Sequential MACE-MPA-0 calculations in MACE are used to identify, among 13 crystals of space group P3m1 that contain carbon, a crystal with a Young's modulus of 148.5 GPa within 10.0 GPa. For each candidate, the volume per atom is available from earlier calculations and is given in the table below.

| candidate | volume per atom (Å³) |
|---|---|
| TiNb3SiC3 | 12.40 |
| EuZn2SeC | 17.90 |
| Ti4WMo3C4N4 | 10.16 |
| SrHfCO | 18.38 |
| TiCrC | 11.20 |
| HfTa4NbC2N4 | 11.21 |
| HfMoC | 13.67 |
| ZrSnC2 | 16.22 |
| NbVC | 12.59 |
| TiTaMoC3 | 10.59 |
| Ta2VMoC2 | 12.83 |
| Si20SnC3 | 18.43 |
| NbV2BC2 | 10.05 |

For crystals of space group P3m1 that contain carbon, a lower Young's modulus is mostly found together with a larger volume per atom, according to earlier results. Candidates are chosen accordingly.

1. The search starts with TiNb3SiC3: 305.0 GPa.
2. The next candidate, ZrSnC2, has a larger volume per atom of 16.22 Å³, chosen because the last result was too high. Its result is 115.5 GPa.
3. The last value lies below the target. Moving to a smaller volume per atom, HfMoC (13.67 Å³) is calculated, and 151.3 GPa is obtained.

The crystal therefore matches the target of 148.5 GPa within tolerance, after three runs.